## Target mean nearest-neighbour distance of FeCoPt (Imm2): search over strain along [010] under uniaxial stress

For FeCoPt (Imm2), the strain along [010] under uniaxial stress is varied until the mean nearest-neighbour distance is 2.5441 Å within 0.0010 Å. All runs use PBEsol in VASP. The available settings are limited to -1, 0, +1 and +2 %.

Starting at 0 % gives 2.5514 Å.

The current value is too high. It is known that stretching a crystal usually moves its atoms apart. The next setting is therefore -1 %, giving 2.5446 Å. This is within the tolerance. The search is complete after two runs.